## Search among crystals of space group Cm for a target Young's modulus

Target: Young's modulus of 155 GPa, tolerance 7 GPa. Candidates: 12 crystals of space group Cm. Method: PET-OMat-S. Program: UPET 0.3.1. Calculations are made one candidate at a time. The mean nearest-neighbour distance of each candidate, known from earlier calculations, is listed below.

\begin{tabular}{lr}
\hline
candidate & mean nearest-neighbour distance (Å) \\
\hline
Zn4Pb4SeS7 & 2.470 \\
Mg3Zn2Se2S3 & 2.422 \\
Ge6SnPbTe8 & 2.867 \\
MgCd3HgSe5 & 2.652 \\
Zn4Be2Se3S3 & 2.265 \\
ScGa5N6 & 1.975 \\
Hg6Te5S & 2.786 \\
AlGa5As2N4 & 2.052 \\
Sc2FeSbO6 & 1.945 \\
Zr2Ti3MoN6 & 2.131 \\
Co5Pt3Si8 & 2.310 \\
TiVSiGe & 2.596 \\
\hline
\end{tabular}

Selection rule, valid for crystals of space group Cm: a larger mean nearest-neighbour distance mostly indicates a lower Young's modulus, according to earlier results. Candidate 1: Zn4Be2Se3S3. Calculated Young's modulus: 91 GPa. To raise the result, AlGa5As2N4 is chosen, whose mean nearest-neighbour distance is smaller (2.052 Å). Its value is 150 GPa. This is the crystal that was looked for. No further candidates are examined.